**Which of the crystals of space group R3m that contain phosphorus reaches a chosen longitudinal speed of sound**

The task is to find, among 12 crystals of space group R3m that contain phosphorus, a crystal with a longitudinal speed of sound of 3.91 km/s within 0.08 km/s. We use SevenNet-l3i5 in SevenNet 0.13.0 and treat the candidates one by one. For every candidate the mean atomic mass is already known. The table gives it.

\begin{tabular}{lr}
\hline
candidate & mean atomic mass (u) \\
\hline
GaIn3Sb2P2 & 90 \\
AlIn4P5 & 64 \\
Al4GaSb3P2 & 60 \\
In5SbAs3P & 95 \\
Ga2In3AsP4 & 68 \\
GaInSbP & 84 \\
In7As3P4 & 82 \\
AlGa4AsP4 & 50 \\
Al4AsP3 & 34 \\
Al5SbAs3P & 51 \\
Ga5SbAs3P & 73 \\
GaB3Sb2P2 & 51 \\
\hline
\end{tabular}

The choice of the next candidate follows a trend seen in earlier results for crystals of space group R3m that contain phosphorus: a higher mean atomic mass mostly comes with a lower longitudinal speed of sound.

The search starts with In7As3P4. Its longitudinal speed of sound is 4.27 km/s. The value lies above the target. We therefore choose GaIn3Sb2P2, with a higher mean atomic mass of 90 u, and obtain 3.63 km/s. From a linear estimate through the last two points, the target requires a mean atomic mass near 86 u. The nearest remaining candidate is GaInSbP, at 84 u, which gives 3.94 km/s. The result meets the target of 3.91 km/s, so this crystal is the one sought.